From a pool of 10 crystals of four elements, one candidate at a time is calculated with HSE06 in the unnamed code, with the goal of finding a formation energy of -0.4886 eV/atom to within 0.0900 eV/atom. Known values of the mean atomic mass for all candidates are summarised as follows.

```
candidate    structure  mean atomic mass (u)
Ca2GaAgTe4       I-42m                 96.02
CdSnPb2Se4         R3m                120.18
In3Ag3TeSe5         Cm                 99.21
MgCdPb2Sb4         I-4                129.77
Ca2ScRuO6        Fm-3m                 32.22
ZnGaCuSe3           Cm                 72.59
Ba3Zr2HfO9       P-3m1                 61.13
TaNbIn2O8           P2                 52.62
InNiAuSn          P3m1                122.30
ZnAlCuSe3           Cm                 65.47
```

Among crystals of four elements, previous calculations show that a higher mean atomic mass generally accompanies a higher formation energy. The selection is informed by this correlation.

For the first candidate, Ba3Zr2HfO9, the calculated formation energy is -3.4329 eV/atom. Since the result lies below the target, the next candidate should have a higher mean atomic mass. The choice is InNiAuSn (122.30 u), giving -0.2244 eV/atom. A linear estimate based on the two latest results gives a mean atomic mass of about 117.26 u. The closest remaining crystal, CdSnPb2Se4 (120.18 u), yields -0.5458 eV/atom. The result agrees with -0.4886 eV/atom within the tolerance, so this crystal is the one sought.